For KMgF3 (cubic perovskite), the strain along [110] under uniaxial stress is varied until the band gap reaches 7.176 eV within 0.009 eV. All runs use PBEsol in VASP. The workflow accepts -1.5, 0, +1.5 and +3 % as settings and no others.

The first run, at +3 %, gives 6.991 eV. With the first run at an end of the range and its value too low, only one direction is left to explore. The workflow continues with 0 %: 7.130 eV.

A straight line through the last two runs reaches the target at about −1.0 %. The nearest available setting is −1.5 %, which gives 7.175 eV. The target of 7.176 eV is met within the tolerance after three runs.